Films that contain lithium: search for a prescribed ionisation energy

Calculations with PBEsol in VASP 6.6.1 are carried out on 9 films that contain lithium, one at a time, to find one with an ionisation energy of 5.628 eV, within 0.100 eV.

Earlier calculations provide the band gap for every candidate, as summarised in the following table.

```
candidate       crystal structure                     film  band gap (eV)
Li6SbAs(10-10)               R-3m                    3.9 Å           0.25
Na2Li3I5(001)                   –  15 Å, Na at the surface           4.05
LiScS2(11-20)               P-6m2                   13.0 Å           1.36
LiCl(110)               rock salt                    7.2 Å           5.17
Li2ZrN2(10-11)              P-3m1                    5.0 Å           1.58
Li5AlO4(010)                 Pmmn                    9.6 Å           3.27
Li2ScBiS4(010)               C2/m                    5.7 Å           0.71
Li2O(111)            antifluorite                   13.2 Å           3.02
RbNaLi2O2(100)             Pmn2_1                    3.4 Å           1.60
```

Earlier results for films that contain lithium show that those with a larger band gap mostly have a higher ionisation energy. This relation is used to guide the choice of candidates. For LiScS2(11-20), the first crystal considered, the calculation gives 5.062 eV. The value lies below the target. The search therefore moves to RbNaLi2O2(100), whose band gap of 1.60 eV is larger, and obtains 2.890 eV. Against the expected trend, RbNaLi2O2(100) lies further from the target than before. The band gap evidently does not determine the result alone, and the search proceeds. Since the result falls short of the target, the next candidate should have a larger band gap. LiCl(110), at 5.17 eV, is selected and yields 6.776 eV. From the last two results, a linear estimate indicates a band gap of approximately 4.12 eV. The next candidate is therefore Na2Li3I5(001) (4.05 eV), with the result 5.596 eV. With this result the search is complete after four runs. The crystal matches 5.628 eV within the tolerance.